### Screening films that contain aluminium for electron affinity

To find which of 13 films that contain aluminium has an electron affinity of 4.06 eV within 0.05 eV, candidates are calculated singly with HSE06@PBE in GPAW. Before these calculations, all structures had been relaxed with PBE. Below is the band gap of each candidate, taken from earlier calculations.

| candidate | crystal structure | film | band gap (eV) |
|---|---|---|---|
| Al4As3P(010) | Cm | 10.0 Å | 1.52 |
| Al4Ga6Sb5P5(11-20) | – | 9 Å, P at the surface | 0.96 |
| InAlN2(11-20) | P3m1 | 10.0 Å | 1.96 |
| GaAlSb2(11-20) | R3m | 6.6 Å | 0.57 |
| Al2SeS(100) | Pmn2_1 | 3.7 Å | 3.04 |
| AlIn3P4(010) | Cm | 10.3 Å | 1.80 |
| AlGa2Sb2As(100) | Imm2 | 6.4 Å | 0.60 |
| Al4As3F3(010) | Cm | 7.9 Å | 2.63 |
| AlGaInP3(010) | Cm | 6.0 Å | 1.35 |
| Al2CO(11-20) | P-6m2 | 5.2 Å | 2.63 |
| AlGa2AsPN(010) | – | 7 Å, As at the surface | 2.50 |
| AlGaSe3(010) | Cc | 10.3 Å | 2.58 |
| Al3As2P(010) | Imm2 | 12.0 Å | 1.75 |

Earlier data on films that contain aluminium show that the electron affinity is mostly smaller where the band gap is larger. This holds for films that contain aluminium and directs the search.

The first candidate is Al4As3P(010), with an electron affinity of 4.31 eV.

The result exceeds the target. InAlN2(11-20), whose band gap is larger at 1.96 eV, follows and gives 4.08 eV.

This crystal satisfies the target, and no further candidates are needed.